Finding the share of Sr replaced by Ba that gives Sr2BrN (R-3m) the wanted density

So here's the problem: for Sr2BrN (R-3m), what share of Sr replaced by Ba gives a density of 4.70 g/cm³, to within 0.04 g/cm³? We'll work it out with PBEsol calculations in VASP. The set of possible runs is limited to 0, 25, 50, 75 and 100 %.

So first we try 25 %. That gives 4.89 g/cm³. That's over the target, and a single run doesn't show the direction. So we try 50 %, and that gives 5.04 g/cm³.

Wrong direction. So we switch to the other side and try 0 %, which gives 4.68 g/cm³. That is within the tolerance, so the search ends here, after three runs. An interpolation between the runs puts an exact 4.70 g/cm³ at roughly 2.4 %.